### Target ionisation energy in films with (110) faces that contain sulfur

Goal: find one of 16 films with (110) faces that contain sulfur with an ionisation energy of 6.715 eV, within 0.100 eV. Candidates are calculated one by one with HSE06@PBE in GPAW. The structures used here come from an earlier relaxation with PBE. Below is the band gap for each candidate. These values come from earlier calculations.

| candidate | crystal structure | film | band gap (eV) |
|---|---|---|---|
| Na2S(110) | antifluorite | 13.9 Å | 3.16 |
| LiGaS2(110) | I-42d | 8.0 Å | 3.85 |
| Pb2TeS(110) | P4/mmm | 9.5 Å | 0.61 |
| Y2Si2SO6(110) | – | 11 Å, S at the surface | 5.42 |
| SnS2(110) | I-42d | 15.2 Å | 2.49 |
| AgGaS2(110) | I-42d | 6.1 Å | 2.94 |
| Si5S8O2(110) | – | 10 Å, O at the surface | 4.40 |
| SiS2(110) | I-42d | 6.0 Å | 3.35 |
| Cd2SeS(110) | – | 9 Å, S at the surface | 2.07 |
| AgPS3(110) | C2/m | 11.3 Å | 2.66 |
| Ba3ZnP2S(110) | P4/mmm | 9.9 Å | 1.16 |
| Pb3SeS2(110) | I4/mmm | 12.2 Å | 1.62 |
| ZnS(110) | zinc blende | 7.7 Å | 3.52 |
| CdS(110) | zinc blende | 16.8 Å | 2.18 |
| Pb2SeS(110) | P4mm | 9.2 Å | 1.41 |
| Cd2TeS(110) | – | 9 Å, S at the surface | 1.56 |

The choice follows a trend seen in earlier results for films with (110) faces that contain sulfur. When the band gap is larger, the ionisation energy is mostly higher too.

1. The first candidate is Cd2SeS(110). Its ionisation energy comes out as 6.434 eV.
2. Too low. We pick a candidate with a larger band gap, SnS2(110) (2.49 eV). The result is 7.352 eV.
3. A linear estimate from the last two results gives a band gap of about 2.20 eV. The closest remaining candidate is CdS(110), at 2.18 eV. The result is 6.659 eV.

This is the crystal the search looked for.